# BN (wurtzite): the share of N replaced by P at which a target Debye temperature is reached

Sought is the share of N replaced by P at which BN (wurtzite) has a Debye temperature of 1088 K (within 10 K). Calculations with PBEsol in VASP are used for this. The runs are restricted to 0, 25, 50, 75 and 100 %.

A starting run at 100 % yields 1067 K.

Too low a value was returned by the first run, made at an extreme setting. This left settings on a single side, of which 50 % was taken next. It gave 1258 K.

As the target is bracketed by 50 % and 100 %, the run at 75 % is made next. It gives 1094 K.

The target of 1088 K is reached within the tolerance. No further settings were tried.

The table below lists every run described above, in the order in which it was performed.

```
share replaced (%)  elastic Debye temperature (K)
100                                          1067
50                                           1258
75                                           1094
```